This search covers 12 crystals of three elements. The target is a volume per atom of 12.0 Å³, within 0.4 Å³, calculated with PET-OMat-S in UPET for one candidate at a time. The following table lists the mean atomic mass of each candidate, which is already known.

| candidate | structure | mean atomic mass (u) |
|---|---|---|
| LaMnPb2 | I4/mmm | 152.06 |
| YSc4N5 | C2/m | 33.88 |
| ZrCuPb2 | P4/nmm | 142.29 |
| NaPtGe3 | I4mm | 87.19 |
| GaInN2 | Pmn2_1 | 53.14 |
| Fe5CoB6 | Amm2 | 33.58 |
| LaClO | P4/nmm | 63.45 |
| CrNiSb | half-Heusler | 77.48 |
| NaAuF4 | I4/mcm | 49.33 |
| CoAuSn2 | P-3m1 | 123.33 |
| TaSnS8 | P422 | 55.61 |
| InFeMo | I4mm | 88.87 |

Previous calculations on crystals of three elements show a tendency for the volume per atom to be larger when the mean atomic mass is higher, and this informs the selection. The search begins with NaPtGe3. Its volume per atom is calculated as 20.5 Å³. Since the result is too high, Fe5CoB6 is chosen next for its lower mean atomic mass of 33.58 u. The result is 7.9 Å³. From a straight line through the last two points, a mean atomic mass of about 51.02 u is expected to meet the target. NaAuF4 comes closest at 49.33 u and gives 14.8 Å³. A straight line through the last two results puts the target at a mean atomic mass of about 42.94 u. Of the candidates left, YSc4N5 comes nearest (33.88 u), and it gives 12.2 Å³. This crystal is the one sought, and the search ends here.